Determination of the share of Nb replaced by W that yields a target density of states near the Fermi level in NbC (rock salt)

At which share of Nb replaced by W does the density of states near the Fermi level of NbC (rock salt) come to 0.40 states/eV per atom, within 0.01 states/eV per atom? This is determined from LDA calculations carried out in SIESTA. Only the settings 0, 50, 75 and 100 % are accessible to the calculations.

A first calculation at 75 % gives 0.45 states/eV per atom. This exceeds the target. To establish which way the value changes, a second run is made at 100 %, with the result 0.50 states/eV per atom.

From a linear estimate based on the last two runs, the target lies at about 50 %. The next run is therefore made at 50 %, the nearest available setting, and gives 0.40 states/eV per atom. The result is within the tolerance, so the search is complete after three runs.

The runs described above are listed below in the order in which they were performed.

\begin{tabular}{lr}
\hline
share replaced (\%) & DOS within 0.4 eV of the Fermi level (states/eV per atom) \\
\hline
75 & 0.45 \\
100 & 0.50 \\
50 & 0.40 \\
\hline
\end{tabular}